Adjustment of pressure toward a set lattice parameter c for Al4CuRh (P4/mmm)

The aim was to find the pressure at which the lattice parameter c of Al4CuRh (P4/mmm) reached 5.4380 Å, within 0.0040 Å. Calculations with PBEsol in CP2K were used. Runs were possible only at 0, 3, 6, 9 and 12 GPa.

A first calculation at 0 GPa returned 5.4551 Å. The value so far was too high. Since pressure usually shortens the lattice parameters, the next run used 3 GPa, which gave 5.4366 Å.

The search stopped at 3 GPa, where the result of 5.4366 Å met the target. The runs, interpolated, gave about 2.77 GPa as the setting for exactly 5.4380 Å.